## Which value of the biaxial strain in the (0001) plane gives AlBN2 (P3m1) the wanted density

At which biaxial strain in the (0001) plane does the density of AlBN2 (P3m1) come to 3.58 g/cm³, within 0.01 g/cm³? We answered this with r2SCAN calculations in GPAW. Only -4.5, -3, -1.5 and 0 % are available as settings for the runs.

The run at 0 % gives 3.32 g/cm³.

It is known that stretching a crystal usually lowers its density. The result so far was too low, so the next setting was -3 %. This gave 3.49 g/cm³.

A straight line through the last two runs points to about -4.6 %. The run at -4.5 %, the nearest setting, gives 3.58 g/cm³.

The result is close enough to 3.58 g/cm³, so no further runs were needed.

The table summarizes the runs described above in chronological order.

```
strain (%)  density (g/cm³)
0                      3.32
-3                     3.49
-4.5                   3.58
```